The task is to find which of 14 crystals that contain nitrogen has a band gap of 0.880 eV, within 0.080 eV. The band gap is calculated for one candidate at a time with PBEsol in GPAW 26.7.0. All structures were first relaxed with PBE and then used as they were. Each candidate's mean atomic mass is known in advance. The values are:

| candidate | mean atomic mass (u) |
|---|---|
| ScAl4GaIn2N8 (Cm) | 35.3 |
| ZnSnN2 (P3m1) | 53.0 |
| ScAl2Ga2N5 (P1) | 30.8 |
| Ga2InN3 (Imm2) | 49.4 |
| HfTi2N3 (C2/m) | 52.7 |
| Ta5NbN6 (Imm2) | 90.1 |
| Al5InN6 (C2/m) | 27.8 |
| TiPbN2 (R-3m) | 70.8 |
| HfSiGe4N8 (C2/m) | 43.5 |
| GaInN2 (Pmn2_1) | 53.1 |
| RbScFeN2 (P-4m2) | 42.9 |
| TaInN2F2 (P-4m2) | 60.3 |
| HfSi3GeSnN8 (Pm) | 40.4 |
| ScAlIn2N4 (P2/m) | 44.7 |

For crystals that contain nitrogen, earlier results suggest that the band gap is mostly smaller when the mean atomic mass is higher. The choice of candidates follows this trend.

The first candidate is GaInN2, and its band gap comes out as 0.290 eV. The target lies above this result, so the search continues with HfSiGe4N8, which has a lower mean atomic mass of 43.5 u. It yields 0.835 eV. This is the crystal the search was looking for.